Target: a density of 5.81 g/cm³ for AlInCu2Te4 (I-4), within 0.01 g/cm³, reached by adjusting the strain along [110] under uniaxial stress. Each run is a PBEsol calculation in GPAW. Runs are restricted to the settings -2.4, -1.2, 0, +1.2 and +2.4 %.

First, 0 % is tried, giving 5.75 g/cm³.

The value so far is too low. Since stretching a crystal usually lowers its density, −2.4 % was run next. It gave 5.81 g/cm³. The target is reached within the tolerance, and the search is stopped.